Which of 11 crystals that contain hydrogen has a density of 7.456 g/cm³, within 0.300 g/cm³? We calculate the density for one candidate at a time, with PBE in VASP.

The mean atomic mass is already known for every candidate. The table lists it.

```
candidate    structure  mean atomic mass (u)
Rb2ZrH4           R-3m                  38.0
Zn3H2             R-3m                  39.6
TaHO2            P-6m2                  53.5
HfBiH2           P-6m2                  97.4
MoH3             Im-3m                  24.7
MnH2       cubic Laves                  19.0
Rb3NaH           Pm-3m                  56.1
TaH4             P-3m1                  37.0
HgH2            P4/mmm                  67.5
H2Se              Cmcm                  27.0
NaH6                P1                   4.1
```

Earlier results hold a useful hint for crystals that contain hydrogen. Those with a higher mean atomic mass tend to have a higher density. So the mean atomic mass guides the search.

First we calculate Rb2ZrH4. Its density is 2.956 g/cm³. This is too low. So we pick a crystal with a higher mean atomic mass: HgH2, with 67.5 u. It gives 7.461 g/cm³. The result is close enough to 7.456 g/cm³, and the search stops here.